**Matching a required band gap within a set of crystals of three elements**

The task is to pick out, from 13 crystals of three elements, a crystal whose band gap is 1.46 eV within 0.20 eV. Candidates are run one after another with PBE+D3(BJ) in VASP 6.6.1. The crystal structures used here come from relaxations done with LDA. Before starting, the mean atomic mass of each crystal is available, as follows.

| candidate | mean atomic mass (u) |
|---|---|
| GaSiGe2 (P-1) | 60.8 |
| Si3Ge8C (Pm) | 56.4 |
| MgZn3O4 (C2/m) | 35.6 |
| GaAlP2 (P3m1) | 39.7 |
| In2SbAs (R3m) | 106.6 |
| GeSeS (Cc) | 61.2 |
| GaSiGe2 (P2) | 60.8 |
| MgSiO3 (Pnma) | 20.1 |
| GaCuSe2 (I-42d) | 72.8 |
| Si3GeO8 (C2) | 23.7 |
| SiGe6C3 (Cm) | 50.0 |
| Si2GeN4 (P2_1/m) | 26.4 |
| SiGe2C (R3m) | 46.3 |

Past results for crystals of three elements: where the mean atomic mass is higher, the band gap is mostly smaller. Choosing candidates on that basis.

Began with Si3GeO8 and got 5.01 eV. The value is too high, so the next pick has a higher mean atomic mass. GeSeS, with 61.2 u, gives 1.59 eV. Match found: this is the crystal that was looked for. Search closed.